For 9 films that contain aluminium, the question is which one has an electron affinity of 3.348 eV within 0.040 eV. Runs use PBE0@PBE with GPAW, one crystal at a time. Structures used here come from an earlier relaxation with r2SCAN.

Earlier calculations provide the band gap for all candidates, as shown here.

```
candidate        crystal structure    film  band gap (eV)
Al4GaSb5(010)                 Imm2  10.9 Å           1.82
AlAs(110)              zinc blende  10.0 Å           2.09
Ga3AlAs4(11-20)               P3m1  10.0 Å           2.59
Al2SbAs(11-20)                 R3m  10.5 Å           1.77
Al2SbP(11-20)                  R3m  16.6 Å           1.72
Al2InP3(11-20)                P3m1   4.0 Å           3.64
Li5AlO4(010)                  Pmmn   9.6 Å           5.35
Al2BAsP2(100)                 Imm2   9.2 Å           2.34
Al2InN3(110)                Cmc2_1   4.9 Å           2.80
```

Earlier results for films that contain aluminium show that those with a larger band gap mostly have a smaller electron affinity. This trend guides the choice of candidates, and it applies only to films that contain aluminium.

Starting with Li5AlO4(010), the calculated electron affinity is 1.163 eV. Below target, so a smaller band gap is needed. Al2BAsP2(100), at 2.34 eV, gives 3.974 eV. By linear estimate from the last two results, the target lies near a band gap of 3.01 eV. The closest remaining candidate, Al2InN3(110) at 2.80 eV, gives 3.382 eV. With this result the crystal meets the target of 3.348 eV, after three runs in all.